## A search of films with (10-10) faces for a prescribed ionisation energy

The question considered here is which of 13 films with (10-10) faces has an ionisation energy of 5.15 eV, within 0.09 eV. The ionisation energy is calculated for one candidate at a time with r2SCAN in VASP. Structural relaxation preceded these calculations and was carried out with PBE.

The band gap of each candidate, known from earlier calculations, is listed in the table below.

```
candidate          crystal structure                     film  band gap (eV)
SiGe3(10-10)                  P6_3mc         10.4 Å, H-capped            1.0
GaN(10-10)                  wurtzite                    5.6 Å            2.1
K2PtF6(10-10)                  P-3m1                   15.3 Å            2.9
TiTl2As2S6(10-10)                P-3                   11.4 Å            1.2
Si5PbC6(10-10)                  P31m                   14.4 Å            1.8
Zn4TeS3(10-10)                     –  13 Å, Te at the surface            1.2
AlIn2P3(10-10)                 P-3m1                    6.6 Å            0.3
Zn3TeSe2(10-10)                    –  10 Å, Te at the surface            1.5
MgS(10-10)                    P6_3mc                    7.0 Å            3.3
CdTe(10-10)                 wurtzite                   16.2 Å            1.5
C(10-10)                    P6_3/mmc         17.4 Å, H-capped            2.3
HfTiC2(10-10)                   R-3m                    3.7 Å            0.6
CdS(10-10)                  wurtzite                   14.6 Å            1.7
```

Earlier results for films with (10-10) faces show that those with a larger band gap mostly have a higher ionisation energy. This guides the choice of candidates. The search begins with AlIn2P3(10-10). Its ionisation energy is calculated to be 4.48 eV. The value lies below the target. The search therefore turns to HfTiC2(10-10), whose band gap of 0.6 eV is larger, and obtains 3.96 eV. The calculation for HfTiC2(10-10) does not follow the rule of thumb, as the result moves away from the target. Other factors besides the band gap are evidently involved, and further candidates are considered. Since the value is too low, Zn3TeSe2(10-10) is calculated next, its band gap (1.5 eV) being larger. The result is 5.15 eV. Since this result is within the tolerance, the crystal in question is the one looked for.